Calculations with PBEsol in Quantum ESPRESSO are used to find the biaxial strain in its plane at which the film height of TaMoS4 (single layer) comes to 3.080 Å, within 0.005 Å. Calculations can be carried out only at the following settings: 0, +1.5, +3 and +4.5 %.

A first run was made at +3 %, giving 3.050 Å.

A second run at +1.5 % was needed, because the value was too low and one run alone gives no direction. It yielded 3.080 Å. The result lies within the tolerance of the target, and no further runs are made. In total, two runs were required.